For TiSiGe (P2), the pressure is varied until the mean nearest-neighbour distance is within 0.003 Å of 2.534 Å. All runs use PET-OMat-S in UPET. No runs are provided outside the set 0, 4, 8 and 12 GPa.

The search starts at 0 GPa, which gives 2.594 Å. Value so far: too high. Physically, pressure usually brings the atoms closer together. The search therefore moves to 8 GPa, with the result 2.553 Å. Fitting a straight line to the last two results puts the target near 11.7 GPa. The run at 12 GPa, the closest available setting, gives 2.536 Å. This value meets the target within the tolerance, and the search is finished after three runs.